I ask at which biaxial strain in the (001) plane the volume per atom of Li2Mg (cubic Laves) reaches 20.746 Å³, within 0.030 Å³, and answer it with MEAM calculations in LAMMPS. For this question I am restricted to runs at -1, 0, +1 and +2 %.

The first run, at 0 %, gives 20.599 Å³.

With the value too low at this point, I use the fact that stretching a crystal usually gives it more volume. Accordingly I run +2 % next, which gives 20.932 Å³.

A straight line through the last two runs reaches the target at about +0.9 %. The nearest setting available is +1 %, which gives 20.767 Å³.

The result 20.767 Å³ at +1 % lies close enough to 20.746 Å³, and I stop here, having made three runs.

The table below gathers every run from this entry, in the order I carried them out.

| strain (%) | volume per atom (Å³) |
|---|---|
| 0 | 20.599 |
| 2 | 20.932 |
| 1 | 20.767 |